Share of Cs replaced by K as a control on the lattice parameter c of Cs2TaCl6 (Fm-3m)

The aim is to find the share of Cs replaced by K at which Cs2TaCl6 (Fm-3m) attains a lattice parameter c of 10.508 Å, to within 0.030 Å. Calculations with PET-OMat-S in UPET provide the answer. Runs are available at 0, 25, 50, 75 and 100 % and at no other settings.

A first run at 75 % returns 10.231 Å.

We need a second point to find the direction, as the result is too low. At 50 %, the calculation yields 10.396 Å.

From the last two runs, a linear estimate gives about 33 %. The nearest setting we can use is 25 %, which yields 10.505 Å.

The value now falls within the tolerance, which ends the search after three runs.